### Screening of crystals that contain cobalt for Debye temperature

Which of 13 crystals that contain cobalt has a Debye temperature of 368.5 K, to within 6.0 K? To answer this, the Debye temperature is calculated for individual candidates in turn, using EAM in LAMMPS 22 Jul 2025.

The table below lists the known mean atomic mass for each candidate.

| candidate | structure | mean atomic mass (u) |
|---|---|---|
| AlCoNi | P3m1 | 48 |
| FeCoNiPd | Pmm2 | 70 |
| Fe2Co3Pt3 | P4mm | 109 |
| FeCoNiPt | Pmm2 | 92 |
| Co2PdPt | C2/m | 105 |
| Fe6CoNi | Amm2 | 57 |
| Co4Ni5Cu3 | Pmm2 | 60 |
| Co4AgPd3 | R-3m | 83 |
| Co9Ag | Amm2 | 64 |
| CoNiPd2 | P2/m | 83 |
| FeCo2Pd | Pmm2 | 70 |
| Co3NiPdPt | Pmm2 | 89 |
| Fe6CoNi | P4/mmm | 57 |

Previous results for crystals that contain cobalt suggest that a higher mean atomic mass is mostly accompanied by a lower Debye temperature. The next candidate is chosen on this basis.

The initial candidate is FeCoNiPd, which gives 334.4 K.

To raise the result, the next crystal has a lower mean atomic mass: Co4Ni5Cu3, at 60 u. Its calculation gives 427.3 K.

A straight line through the last two results puts the target at a mean atomic mass of about 66 u. Of the remaining candidates, Co9Ag comes nearest (64 u), and it gives 366.9 K.

The crystal sought has thus been found after three runs.